At which biaxial strain in the (0001) plane does Hg3SO6 (P3_121) reach a band gap of 0.39 eV, within 0.02 eV? This is determined by calculations with rev-vdW-DF2 in VASP. Runs exist for -1.2, 0, +1.2 and +2.4 % only. Other settings are not covered.

The search starts at 0 %, which gives 0.52 eV. The result is too high. A second point at -1.2 % is needed to establish the direction. It gives 0.65 eV. From the last two points, a straight line predicts the target at about +1.2 %. Running at +1.2 %, the nearest available value, gives 0.40 eV. This is within the tolerance, and the search ends.

The runs described above are listed below in the order in which they were made.

| strain (%) | band gap (eV) |
|---|---|
| 0 | 0.52 |
| -1.2 | 0.65 |
| 1.2 | 0.40 |